Among 10 films that contain tellurium, one with an electron affinity of 3.713 eV, within 0.040 eV, is sought. The electron affinity is calculated for one candidate after another with r2SCAN in VASP 6.6.1.

The band gap of each candidate is known from earlier calculations and is listed below.

```
candidate,crystal structure,film,band gap (eV)
GaInTe2(11-20),R-3m,4.3 Å,0.8
GaTlTe2(100),I4/mcm,8.4 Å,1.1
Zn2CdHg3Te6(010),Cm,6.7 Å,1.9
GaCuTe2(110),I-42d,6.4 Å,0.6
CdSiTeC(11-20),R3m,3.9 Å,1.6
ZnTe(110),zinc blende,8.7 Å,2.3
Sc2Ge2Te4Se(010),Cm,11.5 Å,1.3
Cd2TeS(11-20),R3m,8.7 Å,1.8
Mg3ZnCd2Te6(010),Cm,13.6 Å,2.3
ZnCdTe2(11-20),P3m1,13.3 Å,1.9
```

Earlier results for films that contain tellurium indicate that a larger band gap mostly comes with a smaller electron affinity, and the candidates are chosen with this in mind.

1. The first candidate is CdSiTeC(11-20), for which an electron affinity of 3.895 eV is obtained.
2. The result exceeds the target, and a candidate with a larger band gap is therefore chosen, namely Cd2TeS(11-20) (1.8 eV). It yields 3.984 eV.
3. The result for Cd2TeS(11-20) moved away from the target, against the rule of thumb, so the band gap is not all that counts. The search is continued. As the value is too high, ZnTe(110) is calculated next, its band gap being larger at 2.3 eV. The result is 3.128 eV.
4. This is too low, so a crystal with a smaller band gap is taken next: Zn2CdHg3Te6(010), with 1.9 eV. It gives 3.695 eV.

The target is met by this crystal, so no further candidates are examined.